The question is at which biaxial strain in the (0001) plane the volume per atom of PtSe2 (CdI2 type) reaches 19.95 Å³, within 0.01 Å³. This is answered by calculations with LDA in SIESTA 5.4.2. The available settings are limited to 0, +0.75, +1.5 and +2.25 %.

The first run, at +0.75 %, gives 19.85 Å³. The value so far is too low. Since stretching a crystal usually gives it more volume, the next run uses +2.25 %, which gives 19.99 Å³.

A straight line through the last two runs reaches the target at about +1.82 %. The nearest available setting is +1.5 %, which gives 19.92 Å³. Between the adjacent settings +1.5 % and +2.25 %, the result passes through the target of 19.95 Å³, but both values miss it by more than the tolerance. The best available setting is therefore +1.5 %, with 19.92 Å³. A linear estimate puts the crossing at about +1.82 %.

Each of the runs discussed above is collected in the table that follows, ordered as they were run.

| strain (%) | volume per atom (Å³) |
|---|---|
| 0.75 | 19.85 |
| 2.25 | 19.99 |
| 1.5 | 19.92 |